The question here is which of 10 crystals of four elements has a density of 13.61 g/cm³, within 0.10 g/cm³. The density is calculated with MACE-MPA-0 in MACE, for one candidate at a time.

What is known in advance is the mean atomic mass of each candidate, set out below.

| candidate | mean atomic mass (u) |
|---|---|
| Pd2Ir2SiGe (P-6m2) | 116.3 |
| Ba2CoAgAs2 (Pmm2) | 98.6 |
| KLaZnH6 (P3m1) | 27.7 |
| Co2NiRuSi8 (Cm) | 41.9 |
| ZrVSiC (P4/mmm) | 45.6 |
| AlGaInAs3 (Cc) | 72.7 |
| Li3AuB4C4 (P2/m) | 25.8 |
| Zn4B3SbO10 (Cm) | 32.0 |
| Si4Ge3Sn4C5 (Pm) | 54.1 |
| HfTa2VO8 (C222) | 59.9 |

Among crystals of four elements, a higher mean atomic mass has mostly gone together with a higher density in earlier results. The search makes use of this tendency.

The first candidate is AlGaInAs3, whose density comes out as 4.75 g/cm³. As the last result is too low, we move to Pd2Ir2SiGe, whose mean atomic mass is higher at 116.3 u, and obtain 13.56 g/cm³. That agrees with 13.61 g/cm³ within the tolerance, so this crystal is the one we were looking for.